A crystal with a change in volume per atom of 0.9 %, to within 0.1 %, is to be found among 9 point defects in crystals that contain selenium. Each candidate is calculated in turn with PBE+D3(BJ) in VASP.

Earlier calculations provide the distance to the site's neighbours of every candidate. The values are shown below.

```
candidate    crystal structure                                                                 defect  mean distance to neighbours (Å)
W3MoSe5S3                 P3m1                                              I-doped, cell of 36 atoms                           2.7945
Ga3InTeSe3                P3m1  Br-doped, −0.75% biaxial strain in the (0001) plane, cell of 32 atoms                           2.6604
W3MoSe7S                  P3m1                                             Br-doped, cell of 48 atoms                           2.6166
W4TeSe7                   P3m1                                              I-doped, cell of 36 atoms                           2.7596
WSe2                  P6_3/mmc   Sc-doped, −4.5% biaxial strain in the (0001) plane, cell of 24 atoms                           2.5821
Hf3Ta2Se4S6               P3m1                                              P-doped, cell of 45 atoms                           2.5520
ZrSnSe3S                  P3m1                                             Br-doped, cell of 24 atoms                           2.8204
TaW3Se8                  P-6m2                                                                12.5% P                           2.4149
Zr2Pt3Se7S3               P3m1                                                               14.3% As                           2.4827
```

For point defects in crystals that contain selenium, earlier results indicate that the distance to the site's neighbours and the change in volume per atom mostly rise together. Candidates were therefore chosen on this basis. For the first candidate, Zr2Pt3Se7S3 with 14.3% As, a value of -0.8 % is found. The last value lies below the target. Moving to a larger distance to the site's neighbours, I-doped W4TeSe7 (2.7596 Å) is calculated, and 0.8 % is obtained. The target of 0.9 % is matched within the tolerance by this crystal, and the search was closed after two runs.